The biaxial strain in the (0001) plane at which the density of states near the Fermi level of Co2Cu3 (R-3m) equals 0.894 states/eV per atom, to within 0.005 states/eV per atom, is found by calculations in VASP with PBEsol. Admissible settings: -3, -1.5, 0, +1.5 and +3 %. No intermediate values can be computed.

At −3 %, the first run yields 0.845 states/eV per atom. The first run lies at a limit of the range, and its result is too low. Only one direction is left. The run at −1.5 % gives 0.865 states/eV per atom.

The linear estimate from the last two runs is about +0.7 %. The next run is at the nearest setting, 0 %, and gives 0.892 states/eV per atom. The deviation from the target 0.894 states/eV per atom is within the tolerance. The search ends here.